For MnPS3 (C2/m), I searched for the strain along [010] under uniaxial stress that gives a minimum direct gap of 1.07 eV, within 0.01 eV. The runs used rev-vdW-DF2 in VASP 6.6.1. The settings available to me are -1.5, -0.75, 0, +0.75 and +1.5 %, and nothing in between.

Starting at +1.5 %, I got 1.09 eV.

My first run sat at the very end of the available settings. Its value came out too high. So the search can only move in one direction. I ran 0 % next. The result is 1.04 eV.

A straight line through the last two runs reaches the target at about +0.90 %. The nearest available setting is +0.75 %, which gives 1.07 eV.

That is within the tolerance, so the search stops here.